Using PBEsol in the unnamed code, the maximum zone-centre phonon frequency without LO shift is calculated for one candidate after another, in order to find which of 10 crystals of space group P-4m2 reaches 294.61 cm⁻¹ within 20.00 cm⁻¹. The mean atomic mass is known for every candidate and is given in the following table.

| candidate | mean atomic mass (u) |
|---|---|
| GaAlN2 | 31.2 |
| ZrTiCo2Bi2 | 112.5 |
| AlBP2 | 24.9 |
| AlGa7N8 | 39.2 |
| B2AsN | 27.6 |
| TaIr2Mo5 | 130.6 |
| Ga3CuAs2Se2 | 72.6 |
| GeSn2C | 80.5 |
| KMgScN2 | 27.3 |
| ScTaO4 | 48.3 |

The choice is guided by earlier results for crystals of space group P-4m2: where the mean atomic mass is higher, the maximum zone-centre phonon frequency without LO shift mostly takes a smaller value. The first candidate is GaAlN2, whose maximum zone-centre phonon frequency without LO shift comes out as 686.48 cm⁻¹. Since the value is too high, a candidate with a higher mean atomic mass is chosen, namely GeSn2C (80.5 u). The calculation gives 472.68 cm⁻¹. The last two results, joined by a straight line, point to a mean atomic mass of about 121.6 u. The nearest candidate left is TaIr2Mo5 (130.6 u), which gives 302.39 cm⁻¹. As this agrees with the target value of 294.61 cm⁻¹ within the tolerance, this crystal is the one sought.